# Selecting among crystals with the half-Heusler structure that contain tin by maximum zone-centre phonon frequency without LO shift

This section records a search among 11 crystals with the half-Heusler structure that contain tin for one with a maximum zone-centre phonon frequency without LO shift of 174.02 cm⁻¹, with a tolerance of 5.00 cm⁻¹. Candidates are calculated one after another with MACE-MPA-0 using MACE. Values of the volume per atom for all candidates, obtained in earlier calculations, are collected in the table below.

| candidate | volume per atom (Å³) |
|---|---|
| LiTbSn | 24.120 |
| NiSnC | 14.207 |
| LuAuSn | 24.397 |
| CePdSn | 25.869 |
| ZrPdSn | 21.758 |
| NiSnSb | 21.773 |
| LaPdSn | 27.664 |
| TiFeSn | 18.045 |
| ThPdSn | 26.347 |
| ScPdSn | 22.334 |
| YPdSn | 25.022 |

For crystals with the half-Heusler structure that contain tin, previous results indicate that the volume per atom and the maximum zone-centre phonon frequency without LO shift tend to move in opposite directions, a larger volume per atom mostly accompanying a lower maximum zone-centre phonon frequency without LO shift. The next candidate is chosen with this in mind.

The first calculation, for LaPdSn, yields 111.25 cm⁻¹. The value is too low. A crystal with a smaller volume per atom is taken next, LuAuSn (24.397 Å³), and gives 140.79 cm⁻¹. Joining the last two results by a straight line gives a volume per atom of about 20.722 Å³ for the target. ZrPdSn, with 21.758 Å³, is the closest of those remaining and gives 177.68 cm⁻¹. The search therefore ends here, after three runs, with this crystal as the answer.